Using MACE-MPA-0 in MACE 0.3.16, we vary the pressure for CoNiRuSi6 (P3m1) until its lattice parameter c comes to 9.619 Å, within 0.003 Å. Runs are possible only at the following settings: 0, 1.5, 3 and 4.5 GPa.

Starting at 0 GPa, we get 9.678 Å. The value so far is too high. Since pressure usually shortens the lattice parameters, the next run uses 3 GPa, which gives 9.639 Å. A straight line through the last two runs reaches the target at about 4.5 GPa. The nearest available setting is 4.5 GPa, which gives 9.620 Å. This meets the target of 9.619 Å within the tolerance, so no further runs are needed. In total the search took three runs.